# Searching among crystals of space group P4mm for a given volume per atom

The goal is a crystal with a volume per atom of 17.27 Å³, within 0.40 Å³, from among 14 crystals of space group P4mm. Each candidate is computed separately using PBE+D3(BJ) in VASP. The candidates and their known mean atomic masses are listed here.

| candidate | mean atomic mass (u) |
|---|---|
| Ag2ICl | 94.5 |
| Au2ICl | 139.1 |
| ZnAlCd | 68.3 |
| ZrPbI2O2 | 97.4 |
| MgSnO2 | 43.8 |
| InAgO2 | 63.7 |
| LiSbBr2F2 | 54.4 |
| Cu2ICl | 72.4 |
| Ga2BiSb | 117.5 |
| ZnCu3O4 | 40.0 |
| BaZrI2O2 | 85.7 |
| Ta4SeS | 139.1 |
| TiHgBi2O6 | 76.2 |
| CuSnO2 | 53.6 |

Among crystals of space group P4mm, a higher mean atomic mass has mostly gone with a larger volume per atom in earlier results. The choice of candidates follows this.

1. Starting with Cu2ICl, the result is 21.62 Å³.
2. The value lies above the target. Next comes MgSnO2, which has a lower mean atomic mass, namely 43.8 u, and gives 17.09 Å³.

The result matches the target of 17.27 Å³ within the tolerance. This crystal is the one looked for.